Which of 11 crystals that contain copper has a phonon-limited resistivity at 300 K of 5.26 μΩ cm, within 0.50 μΩ cm? The phonon-limited resistivity at 300 K is calculated with r2SCAN in the unnamed plane-wave code, one candidate at a time. For each candidate, the Drude plasma energy is already known from earlier calculations and is given below.

```json
[
  {"candidate": "Cu4AuSn (F-43m)", "Drude plasma energy (eV)": 7.3},
  {"candidate": "MgScCu2 (Heusler)", "Drude plasma energy (eV)": 5.8},
  {"candidate": "SrZnCuGe2 (I-4m2)", "Drude plasma energy (eV)": 4.7},
  {"candidate": "Al3NiCu2 (P4/mmm)", "Drude plasma energy (eV)": 6.5},
  {"candidate": "Al2CuRh (Heusler)", "Drude plasma energy (eV)": 7.5},
  {"candidate": "CuAu3 (Pmm2)", "Drude plasma energy (eV)": 8.5},
  {"candidate": "Al2NiCu (P4/mmm)", "Drude plasma energy (eV)": 6.7},
  {"candidate": "Cu3Au (I4/mmm)", "Drude plasma energy (eV)": 8.2},
  {"candidate": "CuPtMo2 (Pmm2)", "Drude plasma energy (eV)": 4.8},
  {"candidate": "CuPt (R-3m)", "Drude plasma energy (eV)": 7.2},
  {"candidate": "Cu2Ir (CdI2 type)", "Drude plasma energy (eV)": 6.8}
]
```

Since earlier results for crystals that contain copper show that those with a higher Drude plasma energy mostly have a lower phonon-limited resistivity at 300 K, the Drude plasma energy of each candidate offered a guide to where its phonon-limited resistivity at 300 K would lie.

1. For the first candidate, Cu2Ir, the calculated phonon-limited resistivity at 300 K is 9.78 μΩ cm.
2. This is too high, so a crystal with a higher Drude plasma energy is next: Al2CuRh, whose Drude plasma energy is 7.5 eV. It gives 10.78 μΩ cm.
3. The rule of thumb does not hold for Al2CuRh, whose result moved away from the target. Other factors besides the Drude plasma energy play a part, and the search goes on. With the value too high, a candidate with a higher Drude plasma energy follows. CuAu3, whose Drude plasma energy is 8.5 eV, gives 4.89 μΩ cm.

The search ends here, as this crystal is the one that was looked for.